This section searches 15 crystals that contain fluorine for a density of 4.55 g/cm³, within 0.20 g/cm³. Each candidate is calculated in turn with PBE+D3(BJ) in GPAW.

For every candidate, the mean atomic mass is already known. It is given in the table below.

| candidate | structure | mean atomic mass (u) |
|---|---|---|
| AlOF | Pmmn | 20.7 |
| LiF | rock salt | 13.0 |
| TaAsF8 | Cmmm | 40.8 |
| HfF4 | P2/c | 50.9 |
| CuF | wurtzite | 41.3 |
| CrF2 | P2_1/c | 30.0 |
| SbOF | P2_1/c | 52.3 |
| TiSiN2F2 | Cmmm | 23.7 |
| MoGeN2F4 | Amm2 | 34.1 |
| CuHClF | R3m | 29.8 |
| TaNF | P3m1 | 71.3 |
| GaInBiF | P6_3mc | 103.1 |
| GeF2 | Pnma | 36.9 |
| Na2LiF3 | Immm | 18.3 |
| KF | rock salt | 29.0 |

Within crystals that contain fluorine, the density is mostly higher where the mean atomic mass is higher. This rule from earlier results directs the search.

The search starts with LiF. The result is 2.63 g/cm³. The result is too low. So the search turns to a higher mean atomic mass. The choice is GeF2, at 36.9 u. Its result is 3.73 g/cm³. A linear estimate gives about 54.7 u for the mean atomic mass. Among the remaining crystals, SbOF at 52.3 u is nearest. It gives 5.60 g/cm³. The straight line through the last two results points to a mean atomic mass of about 43.7 u. The next candidate is CuF, at 41.3 u. Its value is 5.96 g/cm³. Contrary to the rule of thumb, CuF moved the result away from the target. Other factors besides the mean atomic mass play a part. The search goes on from here. Being above the target, this points to a lower mean atomic mass, so we try TaAsF8 at 40.8 u. It yields 4.42 g/cm³. The target of 4.55 g/cm³ is reached within the tolerance. This crystal is the answer, found after five runs.